# Picking one of the crystals of space group I-42m by its maximum zone-centre phonon frequency without LO shift

Which of 11 crystals of space group I-42m has a maximum zone-centre phonon frequency without LO shift of 283.6 cm⁻¹, within 20.0 cm⁻¹? We calculate the maximum zone-centre phonon frequency without LO shift with MACE-MPA-0 in MACE, one candidate at a time. The table below lists the mean nearest-neighbour distance for every candidate, taken from earlier calculations.

| candidate | mean nearest-neighbour distance (Å) |
|---|---|
| CaHf2PbO6 | 2.1838 |
| SrTi2SnO6 | 2.1117 |
| Cs3NbO8 | 1.9266 |
| CaTi2PbO6 | 2.0965 |
| AlCo2AgTe4 | 2.5797 |
| KLaSn2O6 | 2.1866 |
| SrCaTi2O6 | 2.0853 |
| NaLaSn2O6 | 2.1628 |
| CaZr2PbO6 | 2.2085 |
| ZnCu2GeSe4 | 2.4338 |
| BaSn2PbO6 | 2.2187 |

Earlier results for crystals of space group I-42m show that those with a larger mean nearest-neighbour distance mostly have a lower maximum zone-centre phonon frequency without LO shift. We use this to guide the choice.

1. First candidate: NaLaSn2O6. Its maximum zone-centre phonon frequency without LO shift is 717.0 cm⁻¹.
2. This is too high, so we go to a crystal with a larger mean nearest-neighbour distance. That is AlCo2AgTe4, with 2.5797 Å. Its result is 283.2 cm⁻¹.

Target met: AlCo2AgTe4 comes out at 283.2 cm⁻¹. In total we made two runs.